**Finding the strain along [001] under uniaxial stress that gives AlCo (CsCl type) a chosen volume per atom**

For AlCo (CsCl type), the question is at which strain along [001] under uniaxial stress the volume per atom reaches 11.36 Å³, within 0.01 Å³. Calculations with optB88-vdW in CP2K answer it one run at a time. Only the following settings can be computed: -2, -1, 0, +1 and +2 %.

We begin at 0 %, which gives 11.41 Å³.
With the current result too high, physics offers a clear hint: stretching a crystal usually gives it more volume. Following that hint, the search moves to -1 %, which gives 11.37 Å³.
This is close enough to the target of 11.36 Å³, so the search stops after two runs.